Finding the strain along [001] under uniaxial stress for a target minimum direct gap in Hf2Sn2SeS7 (Cm)

The task is to find the strain along [001] under uniaxial stress that gives Hf2Sn2SeS7 (Cm) a minimum direct gap of 0.537 eV. The result may differ from the target by 0.010 eV. Each run uses r2SCAN in VASP. The only settings that can be computed are 0, +1, +2 and +3 %.

The first run is at +2 %. It gives 0.457 eV. The result is below the target. A single run gives no direction. So a second run follows at 0 %, and it gives 0.607 eV. The last two runs define a straight line. That line meets the target at about +0.9 %. The next run is at the nearest available setting, +1 %, and gives 0.539 eV. This is within the tolerance of the target. The search stops here.